Here we search for the biaxial strain in the (100) plane that gives Co2NiPd (P2_1/m) a density of states near the Fermi level of 0.993 states/eV per atom, with a tolerance of 0.006 states/eV per atom, by running PBEsol calculations in SIESTA 5.4.2. Runs are available at -1, 0, +1 and +2 % and at no other settings.

A first calculation at 0 % yields 0.952 states/eV per atom. This falls short of the target. To find out which way to move, we make a second run at +2 %, which gives 1.012 states/eV per atom.

From a linear estimate through the last two runs we get about +1.4 %, so we run at the nearest available setting, +1 %. It gives 0.980 states/eV per atom. This search does not succeed. The neighbouring settings +1 % and +2 % give results on either side of the target of 0.993 states/eV per atom, but both are outside the tolerance. The closer result belongs to +1 %, at 0.980 states/eV per atom. Joining the two results with a straight line, we would expect the target at about +1.4 %.